Effect of biaxial strain in the (110) plane on the volume per atom of GaNi (CsCl type)

At which biaxial strain in the (110) plane does the volume per atom of GaNi (CsCl type) equal 12.20 Å³, within 0.01 Å³? The question is answered by SevenNet-0 calculations in SevenNet 0.13.0. No settings other than -3, -2, -1 and 0 % are accessible to calculation.

The first run, at 0 %, gives 12.37 Å³.

At this stage the result was too high. It is known that stretching a crystal usually gives it more volume. Accordingly, the search moved to -2 %, where the calculated value was 12.20 Å³.

This satisfies the tolerance. In total the search comprised two runs.